Target: a lattice parameter c of 6.636 Å for Hf2GeSnO8 (Immm), within 0.006 Å. The pressure is varied. Runs use PBE in CP2K 2026.2. Runs are available only at 0, 2.5, 5, 7.5 and 10 GPa.

At 0 GPa, the first run gives 6.756 Å. Current value: too high. It is known that pressure usually shortens the lattice parameters. That points to 5 GPa, which gives 6.691 Å.

A straight line through the last two runs reaches the target at about 9.2 GPa. The nearest setting available is 10 GPa. It gives 6.634 Å. This is within the tolerance. The search ends.